Target: a mean nearest-neighbour distance of 2.6106 Å for MgCdS2 (R-3m), within 0.0020 Å. Setting to vary: biaxial strain in the (0001) plane. Each value is calculated with LDA in SIESTA 5.4.2. The setting is limited to a fixed set. It can take -1.5, -0.75, 0, +0.75 and +1.5 %, and nothing in between.

The first run is at 0 %. It gives 2.6198 Å.

We try -0.75 % next, because the value is too high and stretching a crystal usually moves its atoms apart. The run gives 2.6112 Å.

This meets the target of 2.6106 Å. The search took two runs.